The aim is the pressure giving Sn2AsI (R-3m) a volume per atom of 29.42 Å³, within 0.20 Å³, found by vdW-DF-cx calculations in VASP 6.6.1. The computed data cover only the settings 0, 1.5, 3 and 6 GPa.

Initially, at 3 GPa, the value is 28.16 Å³.
It is known that pressure lowers the volume per atom. As the value obtained so far is too low, 1.5 GPa is chosen next and yields 28.99 Å³.
A further step, to 0 GPa, yields 29.96 Å³.
No available setting reaches the target of 29.42 Å³. The neighbouring settings 0 GPa and 1.5 GPa give results on either side of it, but neither lies within the tolerance. The closest is 1.5 GPa, with 28.99 Å³, and a straight line between the two results reaches the target at about 0.8 GPa.